We look for the biaxial strain in the (001) plane that brings the density of TaInAs2Cl2 (Pm) to 5.434 g/cm³ within 0.010 g/cm³, calculating with PBE+D3(BJ) in VASP. The possible settings for a run are limited to -1.6, -0.8, 0, +0.8 and +1.6 %, so the answer has to be found among these values.

We begin at 0 %, which yields 5.579 g/cm³.

Because stretching a crystal usually lowers its density, a result that is too high tells us which side to search next. The protocol takes +0.8 % and obtains 5.507 g/cm³.

A linear estimate from the last two points puts the target near +1.61 %, so the run is made at +1.6 %, the closest setting available, and gives 5.437 g/cm³.

This value satisfies the tolerance, so the protocol stops at this point.